Adjustment of biaxial strain in the (100) plane to reach a target minimum optical phonon frequency in Si3Ge (P-4m2)

Calculations with MACE-MPA-0 in MACE are used to find the biaxial strain in the (100) plane at which the minimum optical phonon frequency of Si3Ge (P-4m2) comes to 130.57 cm⁻¹, to within 0.80 cm⁻¹. Calculations are available only at -3, -1.5, 0, +1.5 and +3 %.

Initially, a run is made at 0 %. It returns 135.47 cm⁻¹. The value is higher than the target. To establish which way to proceed, a second calculation is performed at −3 %, which yields 122.83 cm⁻¹. A straight line through the last two runs reaches the target at about −1.2 %. The nearest available setting lies at −1.5 %, where the result is 130.60 cm⁻¹. The value is thus close enough to the target of 130.57 cm⁻¹, and the search concludes.